Calculations with PBEsol in VASP 6.6.1, made for one candidate at a time, are used to identify which of 10 crystals of space group Pm-3m has a maximum zone-centre phonon frequency without LO shift of 1220.47 cm⁻¹, within 30.00 cm⁻¹.

For all candidates, the mean atomic mass is known already, as listed here.

```
candidate,mean atomic mass (u)
CaB6,14.99
TiCr3N4,32.49
AlFe3Si,44.52
SrB6,21.78
Ti3AlGe,48.64
Ti3AlC,36.52
Cr3GaN,47.94
Y3InN,79.11
Sc3InN,52.74
La3InN,109.11
```

For crystals of space group Pm-3m, earlier results indicate that the maximum zone-centre phonon frequency without LO shift is mostly lower where the mean atomic mass is higher. This trend guides the choice. As a starting point, Cr3GaN is calculated, giving a maximum zone-centre phonon frequency without LO shift of 684.71 cm⁻¹. Too low a result leads to SrB6, a candidate with a lower mean atomic mass (21.78 u). The calculation gives 1225.37 cm⁻¹. With this value inside the tolerance, the search is complete after two runs.